The target was a band gap of 8.86 eV for MgSiO3 (Cmcm), with a tolerance of 0.03 eV, and the setting to find was the strain along [100] under uniaxial stress. All runs used DD-RSH-CAM in VASP. I used structures that had been relaxed beforehand with HSE06. Only the settings -1.2, 0, +1.2 and +2.4 % were available for runs, so I could not check anything in between.

The first run, at +2.4 %, gave 8.61 eV.

The result from the first run, made at an end setting, was too low. Because no setting existed past that end, the search could only continue in one direction, and +1.2 % gave 8.84 eV.

That matched the target of 8.86 eV within the tolerance, so I stopped.